### Screening nitrogen-doped crystals that contain oxygen by gap between filled and empty levels

Among 14 nitrogen-doped crystals that contain oxygen, we look for one with a gap between filled and empty levels of 0.18 eV, to within 0.04 eV. Each candidate is calculated in turn, with PBEsol in Quantum ESPRESSO 7.5. For reference, these are the changes in volume per atom of the candidates from earlier calculations.

| candidate | crystal structure | defect | change in volume (%) |
|---|---|---|---|
| ScInSi2O7 | C2 | N-doped, cell of 33 atoms | 0.6 |
| CsO | Immm | N-doped, cell of 32 atoms | 0.6 |
| ZrSO | P2_13 | N-doped, cell of 24 atoms | −1.3 |
| BaO | rock salt | N-doped, cell of 32 atoms | 0.4 |
| Sr2ZrTiO6 | I4/m | N-doped, cell of 40 atoms | 0.5 |
| MgCO3 | R-3c | N-doped, cell of 30 atoms | 0.9 |
| CsHSO4 | P2_1/c | N-doped, cell of 28 atoms | 1.5 |
| ScZnInO4 | R3m | N-doped, cell of 28 atoms | 0.2 |
| Ta2O5 | C2/m | N-doped, cell of 28 atoms | 0.8 |
| MgZn2CdO4 | Pm | N-doped, cell of 32 atoms | 0.1 |
| Ba2ZrTiO6 | P4mm | N-doped, cell of 40 atoms | 0.2 |
| YClO | P4/nmm | N-doped, cell of 24 atoms | 0.9 |
| Na2PHO4 | P2_1 | N-doped, cell of 32 atoms | 1.3 |
| NiO | R-3m | N-doped, cell of 28 atoms | −0.6 |

For nitrogen-doped crystals that contain oxygen, earlier results suggest a simple rule: a larger change in volume per atom mostly means a larger gap between filled and empty levels. We follow it here. Our first calculation, for N-doped ScInSi2O7, gives 0.66 eV. The value is too high. Going to a smaller change in volume per atom, the next candidate is N-doped MgZn2CdO4 at 0.1 %, giving 0.19 eV. Close enough to 0.18 eV. This crystal is the one we were after.